# Solution: tuning the band gap of La2Ti2O7 (Fd-3m) through the share of Ti replaced by Hf

The task is to find the share of Ti replaced by Hf that brings the band gap of La2Ti2O7 (Fd-3m) to 3.009 eV within 0.040 eV. I use PBE in FLEUR for each run. The geometries come from a prior relaxation with r2SCAN. For the calculations, I am limited to 0, 25, 50, 75 and 100 %.

My first calculation is at 0 %, and the result is 2.876 eV.

I began with the setting at the end of the range. The value there is too low, so the remaining candidates all lie on one side, and I continue with 25 %, which gives 3.003 eV. I am now within the tolerance of the target and stop after two runs.